Mean nearest-neighbour distance of Ca3VAs2C (P-6m2) as a function of biaxial strain in the (0001) plane

Calculations with MACE-MPA-0 in MACE are used to find the biaxial strain in the (0001) plane at which Ca3VAs2C (P-6m2) attains a mean nearest-neighbour distance of 2.6011 Å, to within 0.0007 Å. Runs can be carried out at 0, +1, +2 and +3 %, and at no other setting.

At +1 %, the initial run gives 2.5916 Å. Physical reasoning fixes the next step. The present value is too low, and stretching a crystal usually moves its atoms apart, so the search continues with +2 %, giving 2.5963 Å. Following a straight line through the two latest results leads to about +3.0 %. The nearest setting, +3 %, produces 2.6011 Å. This value lies within the tolerance of the target, so the search stops here.